We look for the share of Ge replaced by Si that brings the lattice parameter b of GeSnO4 (Cmmm) to 6.456 Å within 0.006 Å, using r2SCAN+rVV10 in the unnamed code. The set of possible settings consists of 0, 25, 50, 75 and 100 % and nothing in between.

We start at 100 % and obtain 6.405 Å.

We start at the end of the available settings, and the value comes out too low. The remaining settings all lie on one side, so we take 75 % next and find 6.433 Å.

The last two runs, joined by a straight line, reach the target near 54 %. The run at 50 %, the nearest setting, returns 6.457 Å.

With this run the target 6.456 Å is met within the tolerance. The search is complete after three runs.